Among 10 crystals that contain silicon, we seek one with a Young's modulus of 232.1 GPa ± 10.0 GPa, computing candidates in turn with PET-OMAD-S using UPET 0.3.1. Earlier calculations give the volume per atom of each candidate:

| candidate | volume per atom (Å³) |
|---|---|
| La2SiGe (Amm2) | 25.661 |
| Zn4SiSn3P8 (C2) | 21.355 |
| Ta2WSi6 (C222) | 13.967 |
| Si3Ge3PbC (P3m1) | 20.463 |
| ZnCu2SiSe4 (I-42m) | 20.731 |
| CdCu2SiSe4 (I-4) | 22.001 |
| Ti3TaSi2Ge2 (Pmmm) | 15.207 |
| W3MoSi8 (P2/m) | 13.350 |
| Si7Ge5 (P3m1) | 21.026 |
| ZnSiO3 (R-3) | 9.009 |

Guided by earlier results, in which crystals that contain silicon with a larger volume per atom mostly show a lower Young's modulus, the search proceeds accordingly.

First, W3MoSi8 is calculated: 396.2 GPa.

The value is too high. ZnCu2SiSe4, with a larger volume per atom (20.731 Å³), gives 76.5 GPa.

Joining the last two results by a straight line gives a volume per atom of about 17.139 Å³ for the target. Ti3TaSi2Ge2, with 15.207 Å³, is nearest and gives 122.4 GPa.

The value is too low. Ta2WSi6, with a smaller volume per atom (13.967 Å³), gives 314.9 GPa.

No untried candidate has a volume per atom between 13.967 Å³ and 15.207 Å³, the interval implied by the results so far and by the rule guiding the search. The search therefore ends without a match. The closest result is 314.9 GPa, for Ta2WSi6.